**Looking through films that contain cerium for a given surface energy**

Which of these 10 films that contain cerium has a surface energy of 1.91 J/m², within 0.05 J/m²? The surface energy is calculated for one candidate at a time with PBEsol in the unnamed plane-wave code.

Here is the mean nearest-neighbour distance of each candidate, from earlier calculations.

| candidate | crystal structure | film | mean nearest-neighbour distance (Å) |
|---|---|---|---|
| CeYAg2Se4(100) | C2/m | 18.5 Å | 2.74 |
| CeGaNi2As(100) | I4mm | 6.1 Å | 2.43 |
| Ce2AsN(11-20) | R-3m | 7.5 Å | 2.45 |
| CeAl3(111) | Cu3Au type | 9.9 Å | 2.89 |
| CeCo2Si2(100) | I4/mmm | 3.9 Å | 2.21 |
| Th2CeO6(001) | Immm | 17.5 Å | 2.32 |
| CeCu2SiGe(100) | I4mm | 4.1 Å | 2.47 |
| CeB6(111) | Pm-3m | 7.1 Å | 1.80 |
| Na2CeYSe4(010) | C2/m | 4.2 Å | 2.75 |
| CeNiAs(11-20) | P6_3/mmc | 6.1 Å | 2.50 |

The choice is guided by earlier results for films that contain cerium. There, crystals with a larger mean nearest-neighbour distance mostly had a lower surface energy.

For CeGaNi2As(100), the first candidate, the calculation gives 1.61 J/m². The result is too low. We move to CeCo2Si2(100), whose mean nearest-neighbour distance is smaller at 2.21 Å, and get 1.94 J/m². That fits the target of 1.91 J/m². The crystal is found after two runs.